### Finding the pressure that gives YGe2SbTe5 (P3m1) a target minimum direct gap

The question is which pressure gives YGe2SbTe5 (P3m1) a minimum direct gap of 0.28 eV, within 0.01 eV. Runs at several settings with rev-vdW-DF2 in Quantum ESPRESSO 7.5 answer it. For reference, the available settings are 0, 1, 2 and 4 GPa, and no others.

Starting at 0 GPa, the calculation gives 0.52 eV. A value above the target at the outermost setting leaves settings on one side only. The next, 2 GPa, yields 0.39 eV. A straight line through the last two runs reaches the target at about 3.7 GPa. The nearest available setting is 4 GPa, which gives 0.28 eV. That is close enough to the target of 0.28 eV, and the search stops here.